## Pressure needed for a given lattice parameter b in TaVMoSi6 (P2)

Target for TaVMoSi6 (P2): lattice parameter b of 6.445 Å, tolerance 0.005 Å. The setting varied is pressure. Calculations use PBE in VASP. We can compute at 0, 1.5, 3 and 6 GPa, and at no setting in between.

The starting run, at 0 GPa, yields 6.488 Å. Current result: too high. Because pressure usually shortens the lattice parameters, 1.5 GPa is the setting to try next. The run gives 6.474 Å. The last two runs put the target at about 4.6 GPa on a straight line. The closest setting, 6 GPa, gives 6.436 Å. Between 1.5 GPa and 6 GPa the target is crossed, so 3 GPa is tried: 6.461 Å. The search ends without a match. The target of 6.445 Å falls between the results for 3 GPa and 6 GPa, two neighbouring settings, and both miss the tolerance. 6 GPa comes closest, with 6.436 Å. Linear interpolation puts the target near 4.9 GPa.